**Setting the minimum direct gap of KSbSe2 (P2/c) through the biaxial strain in the (100) plane**

At what biaxial strain in the (100) plane does the minimum direct gap of KSbSe2 (P2/c) come to 1.24 eV, within 0.01 eV? The runs below, done with PBE in the unnamed code, answer this. I should say that runs are possible at -4.5, -3, -1.5 and 0 % and at nothing in between.

The first setting tried was 0 %, and it gave 1.28 eV. The first run was at one end of the available settings, and its result came out too high. That leaves only the settings on one side, so the next run used −1.5 %, which gives 1.22 eV. The two neighbouring settings −1.5 % and 0 % give results on either side of 1.24 eV, and neither is within the tolerance. The better of them is −1.5 %, with 1.22 eV. A straight line between the two results meets the target at about −1.0 %, which falls between the available settings.